We run LAMMPS with EAM at several values of the strain along [001] under uniaxial stress until the volume per atom of CoCu2Ag (Pmm2) lies within 0.01 Å³ of 13.34 Å³. Runs are possible only at -1.6, -0.8, 0, +0.8 and +1.6 %, and the search therefore stays within this set.

We begin with a run at 0 %. It gives 13.31 Å³.

So far the value is too low. We know that stretching a crystal usually gives it more volume. The next run therefore uses +0.8 % and returns 13.34 Å³.

This lies within the tolerance, and the search ends after two runs.